Which of 13 films that contain germanium has an electron affinity of 5.82 eV, within 0.06 eV? We calculated the electron affinity with LDA in CP2K, one candidate at a time. The table below lists the mean nearest-neighbour distance of each candidate from earlier calculations.

| candidate | crystal structure | film | mean nearest-neighbour distance (Å) |
|---|---|---|---|
| Ge2TeS(010) | Cm | 6.0 Å | 2.47 |
| GeSnTeSe(11-20) | R3m | 4.2 Å | 2.65 |
| Si3Ge2C(11-20) | P3m1 | 3.6 Å | 2.05 |
| Ge3TeSeS(010) | Cm | 5.9 Å | 2.46 |
| Sc2GeTe2Se2(100) | Imm2 | 8.3 Å | 2.63 |
| GeSnTeS(11-20) | R3m | 4.2 Å | 2.55 |
| SiGeO4(100) | P-42_1m | 8.6 Å | 1.75 |
| GeO2(001) | rutile | 5.8 Å | 1.77 |
| Ge3Se2O4(101) | – | 7 Å, Se at the surface | 1.95 |
| Ge3Pb2Te5(11-20) | – | 10 Å, Pb at the surface | 2.81 |
| GeTe(100) | – | 12 Å, Ge at the surface | 2.73 |
| MgZnGe3O8(100) | – | 10 Å, Zn at the surface | 1.87 |
| Ge3Sn2Te5(11-20) | – | 10 Å, Sn at the surface | 2.80 |

Among films that contain germanium, a larger mean nearest-neighbour distance mostly goes with a smaller electron affinity, according to earlier results. This trend guided the search.

1. The first calculation, for Ge2TeS(010), gives 4.31 eV.
2. The result falls short of the target. GeO2(001), with its smaller mean nearest-neighbour distance of 1.77 Å, gives 5.85 eV.

This is the crystal that was sought.